At what share of Nb replaced by Ta is the volume per atom of Nb2AsP (Cm) equal to 16.688 Å³, within 0.009 Å³? We settle this with r2SCAN calculations in VASP. Only the settings 0, 25, 50, 75 and 100 % can actually be computed here.

At 0 %, the first result is 16.735 Å³. We started at the edge of the range and landed too high. From here the search can only go one way, so we try 25 %. This gives 16.689 Å³. This lands close enough to 16.688 Å³, and we stop.